Among 14 crystals of two elements, I searched for one whose density equals 2.854 g/cm³ to within 0.600 g/cm³, using PBE calculations in the unnamed code, one candidate at a time.

For all candidates, the mean atomic mass is known beforehand. The values are listed below.

\begin{tabular}{lr}
\hline
candidate & mean atomic mass (u) \\
\hline
W3B (Pm-3n) & 140.6 \\
Si5Ge (P3m1) & 35.5 \\
K2F (P4/mmm) & 32.4 \\
Li2H (P-3m1) & 5.0 \\
SnSe2 (P4\_2/mnm) & 92.2 \\
ZnOs3 (Cu3Au type) & 159.0 \\
Ta4O (Im-3m) & 148.0 \\
BTe3 (Cu3Au type) & 98.4 \\
MgAs3 (Cu3Au type) & 62.3 \\
KC (Cmmm) & 25.6 \\
Zn4O (P-3m1) & 55.5 \\
CrB3 (I4/mmm) & 21.1 \\
Mo5Si2 (P4/mmm) & 76.6 \\
Mg5Te2 (P-6m2) & 53.8 \\
\hline
\end{tabular}

For crystals of two elements, earlier calculations show that the density mostly rises with the mean atomic mass: a higher mean atomic mass usually comes with a higher density. This guided my choice.

The density of K2F, the first candidate, is 1.313 g/cm³. To raise the result, I turned to Zn4O, which has a higher mean atomic mass of 55.5 u. Its result is 6.822 g/cm³. Drawing a straight line through the two most recent results gives a mean atomic mass of roughly 38.9 u. I therefore calculated Si5Ge (35.5 u), the nearest candidate left, and obtained 2.813 g/cm³. The calculation for Si5Ge gives 2.813 g/cm³, which meets the target of 2.854 g/cm³.